To find which of 10 films that contain zinc has a surface energy within 0.04 J/m² of 0.99 J/m², I calculated the candidates in turn with r2SCAN, using VASP 6.6.1.

For each candidate, the mean nearest-neighbour distance is known from calculations done before:

| candidate | crystal structure | film | mean nearest-neighbour distance (Å) |
|---|---|---|---|
| ZnCdTeSe(11-20) | R3m | 6.4 Å | 2.51 |
| ZnSiP2(110) | I-42d | 5.7 Å | 2.22 |
| Zn3Te2Se(11-20) | P3m1 | 8.5 Å | 2.50 |
| ZnAl4Ni(100) | I422 | 6.0 Å | 2.39 |
| Mg5ZnO6(010) | Cmmm | 6.3 Å | 2.09 |
| ZnHgSeS(11-20) | R3m | 8.1 Å | 2.39 |
| Zn2CdS3(110) | Cmc2_1 | 17.5 Å | 2.34 |
| ZnHg4Te5(11-20) | R3m | 6.8 Å | 2.74 |
| Zn2TeS(11-20) | R3m | 8.1 Å | 2.37 |
| CaZnF4(001) | I4_1/a | 8.2 Å | 1.98 |

Among films that contain zinc, a larger mean nearest-neighbour distance has mostly gone with a lower surface energy in earlier results. I let that steer which candidate to try.

The first crystal I calculated was Zn3Te2Se(11-20), which gave 0.30 J/m². Too low. Next I took Mg5ZnO6(010), whose mean nearest-neighbour distance is smaller (2.09 Å), and got 1.08 J/m². The last two points, on a straight line, suggest a mean nearest-neighbour distance of about 2.14 Å. Among those left, ZnSiP2(110) is nearest with 2.22 Å. It came out at 1.01 J/m². So this is the crystal I was looking for, and I stopped after three runs.